Which of 12 crystals that contain selenium has a maximum zone-centre phonon frequency without LO shift of 276 cm⁻¹, within 7 cm⁻¹? We calculate the maximum zone-centre phonon frequency without LO shift one candidate at a time with PBE+D3(BJ) in the unnamed plane-wave code.

The table lists the mean nearest-neighbour distance for each candidate, taken from earlier calculations.

```
candidate    structure  mean nearest-neighbour distance (Å)
NbSeS            P-6m2                               2.5192
Sn3SeS5           P3m1                               2.6026
WTeSe            P-6m2                               2.6313
In4TeSeS2           Cm                               2.5962
ScBiTe2Se          R3m                               2.8923
W2TeSe3          P-3m1                               2.5688
ZrHf2Te3Se3       P3m1                               2.7399
Hf3SeS5           P3m1                               2.5547
W3SeS5              Cm                               2.4204
NbWSeS3           P3m1                               2.4576
Nb2Te3Se          P3m1                               2.7246
Ta2Mo2TeSe7       P3m1                               2.5773
```

Candidates are chosen using a trend seen in earlier results for crystals that contain selenium. Those with a larger mean nearest-neighbour distance mostly show a lower maximum zone-centre phonon frequency without LO shift.

We begin with Hf3SeS5, which gives 327 cm⁻¹. The result exceeds the target. We move to a larger mean nearest-neighbour distance and take WTeSe (2.6313 Å), which yields 293 cm⁻¹. The straight line through the last two results reaches the target at a mean nearest-neighbour distance of about 2.6696 Å. Next is Nb2Te3Se, whose mean nearest-neighbour distance of 2.7246 Å is nearest, and the result is 270 cm⁻¹. With this, the crystal that was looked for is found.